## Locating the biaxial strain in the (001) plane at which NbFeO4 (Cmmm) attains a target density

Calculations with PBEsol (Quantum ESPRESSO) are used to find the biaxial strain in the (001) plane that brings the density of NbFeO4 (Cmmm) to 5.447 g/cm³, within 0.010 g/cm³. Calculations are available only at the following settings: -2, -1, 0, +1 and +2 %.

The search starts at 0 %, giving 5.335 g/cm³. It is known that stretching a crystal usually lowers its density. As the value so far is too low, the search moves to -2 %, which gives 5.481 g/cm³. The target lies between the results at -2 % and 0 %. The intermediate setting -1 % gives 5.407 g/cm³. No available setting reproduces 5.447 g/cm³ within the tolerance. The results for -2 % and -1 %, which are neighbours, lie on either side of it. Of the two, -2 % is closer, at 5.481 g/cm³. A linear estimate between them gives about -1.5 %.